Out of 10 crystals of the Cu3Au type, which has a transverse speed of sound of 2.6 km/s, within 0.1 km/s? I computed candidates one after another with LDA in VASP 6.6.1.

Each candidate's mean atomic mass is known in advance:

```
candidate  mean atomic mass (u)
GaPt3                    163.74
YSn3                     111.26
LaGe3                     89.20
Ag3Au                    130.15
YPb3                     177.63
HfAl3                     64.86
Al3Cu                     36.12
Fe3Au                     91.13
YAl3                      42.46
InPt3                    175.01
```

The choice uses a trend from earlier results for crystals of the Cu3Au type: where the mean atomic mass is higher, the transverse speed of sound is mostly lower.

YAl3 goes first and gives a transverse speed of sound of 4.2 km/s.

Too high. A higher mean atomic mass should help, so Ag3Au (130.15 u) comes next and yields 1.7 km/s.

A straight line through the last two results puts the target at a mean atomic mass of about 98.58 u. Closest among those left is Fe3Au (91.13 u), which gives 2.6 km/s.

So this one matches 2.6 km/s, and the search ends here.